**Finding the biaxial strain in the (0001) plane that gives NaInS2 (R-3m) the wanted volume per atom**

This page tracks a search: what biaxial strain in the (0001) plane brings the volume per atom of NaInS2 (R-3m) to 21.9 Å³, to within 0.1 Å³? The calculations use PBE in VASP 6.6.1. We pick the answer from -1.2, 0, +1.2 and +2.4 %, because those are the only settings we can run.

We begin with 0 %, which gives 21.6 Å³. With the value too low, we turn to +2.4 %, because stretching a crystal usually gives it more volume. This run gives 22.3 Å³. From the last two runs, a linear estimate gives about +1.0 %. The nearest setting we can use is +1.2 %, and it gives 21.9 Å³. That is close enough to the target of 21.9 Å³, and the search ends.